The target is a minimum direct gap of 1.55 eV, within 0.20 eV. The candidates are 11 crystals of three elements. Each run uses mBJ in VASP on one candidate. The structures used here come from an earlier relaxation with PBEsol.

For every candidate, the mean atomic mass is already known. It is given in the table below.

```
candidate	mean atomic mass (u)
Pb2P2S7 (C2)	64
Y3GeF5 (P-62m)	48
Zn2TeSe (P-4m2)	84
Al5SbP4 (I-4)	38
K2SiF6 (Fm-3m)	24
ScAgTe2 (R3m)	102
Pb5TeS4 (I-4m2)	129
GaAl3N4 (Pm)	26
Al5InN6 (P3m1)	28
AlBN2 (Pmn2_1)	16
InBN2 (R3m)	38
```

For crystals of three elements, earlier results link mean atomic mass and minimum direct gap. A higher value of one mostly comes with a lower value of the other. The choice of candidates follows this. The first run is for Al5InN6. It gives 2.12 eV. Too high a value calls for a higher mean atomic mass. The next candidate is InBN2, at 38 u. The result is 1.55 eV. This value is close enough to the target. No further crystal is checked.